We seek, among 12 crystals that contain niobium, a crystal with a maximum zone-centre phonon frequency without LO shift of 269.5 cm⁻¹ to within 20.0 cm⁻¹. Each candidate is calculated in turn with MACE-MPA-0, using MACE. The table below lists the mean atomic mass, already known, for each of the candidates.

| candidate | mean atomic mass (u) |
|---|---|
| Nb2WMo2 (I4/mmm) | 112 |
| NbAg3S4 (P-43m) | 68 |
| NbAlO4 (I4_1/a) | 31 |
| LaNbS4 (I-4m2) | 60 |
| HfTi4Nb2N7 (R3m) | 47 |
| Hf3Nb2SiN6 (P-3m1) | 69 |
| TaNbAg2O6 (P4/m) | 59 |
| Nb2O5 (Pmmn) | 38 |
| HfTiNb2O8 (Cmm2) | 45 |
| Ta5NbFe2S12 (P321) | 75 |
| YNbO4 (P-4m2) | 41 |
| SrCaNb2O6 (Fm-3m) | 41 |

Earlier results for crystals that contain niobium show that those with a higher mean atomic mass mostly have a lower maximum zone-centre phonon frequency without LO shift. This guides the choice among the candidates.

A first calculation, for NbAlO4, gives 746.6 cm⁻¹.

The value is above the target, and the next candidate is therefore Ta5NbFe2S12, whose mean atomic mass of 75 u is higher. Its result is 378.8 cm⁻¹.

This is too high, so a crystal with a higher mean atomic mass comes next: Nb2WMo2, whose mean atomic mass is 112 u. It gives 263.6 cm⁻¹.

This is the crystal that was sought, and the search ends here.